**Choosing the strain along [1-100] under uniaxial stress that gives AlN (wurtzite) its target mean nearest-neighbour distance**

The mean nearest-neighbour distance of AlN (wurtzite) is to be brought to 1.886 Å, within 0.001 Å, by choosing the strain along [1-100] under uniaxial stress. Each run is a PBEsol calculation in Quantum ESPRESSO. We may carry out runs at -1.2, 0, +1.2 and +2.4 % and at no intermediate or additional settings.

The first run, at 0 %, gives 1.893 Å.
At present the value is too high. It is known that stretching a crystal usually moves its atoms apart, so the search moves to -1.2 %. This gives 1.885 Å.
This is within the tolerance of the target, so the search ends here.
Exactly 1.886 Å corresponds, by interpolation, to about -1.05 %.